# Search among films that contain tellurium for a target electron affinity

Among 9 films that contain tellurium, one with an electron affinity of 3.40 eV is sought. The tolerance is 0.07 eV. Candidates are calculated one after another with PBE in ABINIT. The table shows the band gap for each candidate. These values were obtained in earlier calculations.

| candidate | crystal structure | film | band gap (eV) |
|---|---|---|---|
| Sc2GeTe3Se(010) | Imm2 | 8.8 Å | 0.54 |
| K4Na2Te3(110) | – | 8 Å, K at the surface | 1.77 |
| Na2Ag4Te3(110) | – | 8 Å, Ag at the surface | 0.31 |
| Ba2Te3(110) | I4_1md | 7.0 Å | 0.72 |
| MgTe(10-10) | wurtzite | 16.0 Å | 2.40 |
| Na2Te(110) | – | 8 Å, Na at the surface | 1.85 |
| Pb5Te2Se3(100) | C2/m | 6.5 Å | 0.35 |
| Na2Li4Te3(110) | – | 8 Å, Li at the surface | 2.05 |
| BaTe(110) | rock salt | 10.0 Å | 1.59 |

The choice of candidates is guided by earlier results. For films that contain tellurium, those with a larger band gap mostly have a smaller electron affinity.

1. Candidate 1 is Na2Ag4Te3(110), with an electron affinity of 4.95 eV.
2. The result is too high. So the search turns to a larger band gap. The choice is BaTe(110), at 1.59 eV. Its result is 2.47 eV.
3. Too low a value calls for a smaller band gap. The next candidate is Ba2Te3(110), at 0.72 eV. The result is 3.44 eV.

This is within the tolerance. This crystal is the one sought.